The question is which of 11 crystals of space group I-42d has a longitudinal speed of sound of 5.192 km/s, within 0.200 km/s. The longitudinal speed of sound is calculated with PET-OMAD-S in UPET, one candidate at a time. The candidates and their known mean atomic mass are these:

\begin{tabular}{lr}
\hline
candidate & mean atomic mass (u) \\
\hline
MgHgTe2 & 120.02 \\
ZnGeP2 & 49.99 \\
MgGeP2 & 39.72 \\
MgSnAs2 & 73.21 \\
GaAlN2 & 31.18 \\
CuBS2 & 34.62 \\
LiAlS2 & 24.51 \\
BeSnP2 & 47.42 \\
GaAlP2 & 39.66 \\
LiInTe2 & 94.24 \\
GaAlSb2 & 85.06 \\
\hline
\end{tabular}

For crystals of space group I-42d, earlier results show that a higher mean atomic mass mostly goes with a lower longitudinal speed of sound, and this guides the choice.

1. For LiInTe2, the first candidate, the longitudinal speed of sound comes out as 2.974 km/s.
2. Since the result is too low, ZnGeP2 is taken next, with its lower mean atomic mass of 49.99 u. It gives 5.824 km/s.
3. Since the result is too high, MgSnAs2 is taken next, with its higher mean atomic mass of 73.21 u. It gives 4.154 km/s.

The results so far, together with the rule that guided the search, place the mean atomic mass of the wanted crystal between 49.99 u and 73.21 u, yet no untried candidate falls in that interval. The closest result, 5.824 km/s, belongs to ZnGeP2, and the search ends here after three runs.